We want the pressure at which the lattice parameter c of YNbO4 (Cmmm) comes to 3.2038 Å, give or take 0.0020 Å. Calculations with PET-OMAD-S in UPET 0.3.1 should tell us. We can run the calculations at 0, 2.5, 5 and 7.5 GPa and at no other settings.

We start at 0 GPa and get 3.2168 Å. So far the result is too high. We know that pressure usually shortens the lattice parameters, so that points to 5 GPa as the next setting. It gives 3.1991 Å. A straight line through the last two runs reaches the target at about 3.7 GPa. The nearest available setting is 2.5 GPa, which gives 3.2077 Å. No setting hits the target. The target of 3.2038 Å falls between the results for 2.5 GPa and 5 GPa, but neither lands within the tolerance. The closest is 2.5 GPa, at 3.2077 Å. A straight line between the two puts the target at roughly 3.6 GPa.